Search for the biaxial strain in the (11-20) plane at which Si3N4 (P31c) reaches a set volume per atom

The question is at which biaxial strain in the (11-20) plane the volume per atom of Si3N4 (P31c) reaches 10.471 Å³, within 0.010 Å³. I answer it with PET-OMAD-S calculations in UPET 0.3.1. I can run the calculations only at the following settings: -1.5, -1, -0.5 and 0 %.

I start at 0 %. The result is 10.539 Å³.

The result so far is too high. Since stretching a crystal usually gives it more volume, I move to -0.5 %, which gives 10.470 Å³.

With this the target is met, and I close the search after two runs.

An interpolation between the runs puts exactly 10.471 Å³ at roughly -0.493 %.